**Control of density in Li2CdSiO4 (C2/m) by biaxial strain in the (001) plane**

We determine, with PET-OMAD-S calculations in UPET 0.3.1, the biaxial strain in the (001) plane that brings the density of Li2CdSiO4 (C2/m) to 4.629 g/cm³ within 0.020 g/cm³. The available settings are limited to -2.4, -1.2, 0, +1.2 and +2.4 %.

The first run, at 0 %, gives 4.710 g/cm³.

Given that stretching a crystal usually lowers its density and that the present value is too high, the next run uses +1.2 %. Its result is 4.625 g/cm³.

With this result inside the tolerance, the search is complete after two runs.

Exactly 4.629 g/cm³ would require about +1.14 %, as interpolation between the runs shows.